Which of 10 crystals that contain selenium has a minimum direct gap of 1.93 eV, within 0.06 eV? We calculate the minimum direct gap one candidate at a time with HSE06 in the unnamed code. Before these calculations, the crystal structures were relaxed with r2SCAN+rVV10. Known values of mean atomic mass for all candidates:

| candidate | mean atomic mass (u) |
|---|---|
| Zr4Te3Se3S2 (P3m1) | 87 |
| Sc2TeSe2 (R3m) | 75 |
| Sc2GeSe4 (R3m) | 68 |
| SnSe (Pnma) | 99 |
| As2Se3 (Pnma) | 77 |
| MoSe2 (R3m) | 85 |
| ZnSnSe2 (P-6m2) | 86 |
| W4Te3Se3S2 (P3m1) | 118 |
| MoSe2 (P6_3/mmc) | 85 |
| WMoSeS3 (Pm) | 76 |

Earlier results for crystals that contain selenium show that those with a higher mean atomic mass mostly have a smaller minimum direct gap. This guides the choice of candidates.

The first candidate is Zr4Te3Se3S2, with a minimum direct gap of 0.49 eV.

The value lies below the target. Next is Sc2TeSe2, whose mean atomic mass of 75 u is lower, and it gives 1.93 eV.

Here the search ends, since this is the crystal that was looked for.